The question addressed here is at which biaxial strain in the (0001) plane the in-plane stress of Zn2CdS3 (P3m1) reaches 2.11 GPa, within 0.30 GPa, and it is answered by PET-MAD-S 1.6 calculations in UPET. Calculations are available only at -2.4, -1.2, +1.2 and +2.4 %, so the answer can be given only in terms of these settings.

The first run, at −1.2 %, gives −1.52 GPa. The value obtained so far is too low, and since more stretching needs more tensile stress, the next run was placed at +2.4 %, which gave 2.73 GPa. Because the results at −1.2 % and +2.4 % lie on either side of the target, +1.2 %, a setting between the two, is chosen next, and it gives 1.39 GPa. The search ends without a setting that meets the tolerance. The target of 2.11 GPa lies between the results at the neighbouring settings +1.2 % and +2.4 %, yet neither comes close enough, the nearer being +2.4 % with 2.73 GPa. A straight line between the two results would reach the target at about +1.8 %.